Searching crystals that contain aluminium for a wanted minimum direct gap

Goal: a minimum direct gap of 2.7 eV, within 0.1 eV. Candidates: 9 crystals that contain aluminium. Method: PBE in VASP 6.6.1, one candidate per run. Each candidate's volume per atom has been calculated before. The values are listed below.

| candidate | volume per atom (Å³) |
|---|---|
| Al2GaB2N5 (R3m) | 9.00 |
| Sc4AlInN6 (Pmmn) | 11.35 |
| AlInO3 (P6_3/mmc) | 11.25 |
| AlGa2In3N6 (P3m1) | 13.69 |
| Al2In3BN6 (P31m) | 12.30 |
| AlGaTlP3 (Imm2) | 23.10 |
| Sc3Al3In2N8 (Pm) | 13.28 |
| Al4As3P (R3m) | 22.84 |
| Al5In2BN8 (P3m1) | 11.35 |

Earlier results for crystals that contain aluminium show that a larger volume per atom mostly goes with a smaller minimum direct gap. This guides the choice. The search begins with AlGa2In3N6, which gives 0.3 eV. Since the result is too low, we choose a crystal with a smaller volume per atom. This is Al2GaB2N5, at 9.00 Å³. Its result is 3.4 eV. A straight line through the last two results reaches the target at a volume per atom near 10.06 Å³. The closest candidate still left is AlInO3 (11.25 Å³), which gives 2.5 eV. Result: no match. By the search rule and the data so far, the volume per atom should lie between 9.00 Å³ and 11.25 Å³. The remaining candidates all fall outside this range. Closest result: AlInO3, with 2.5 eV.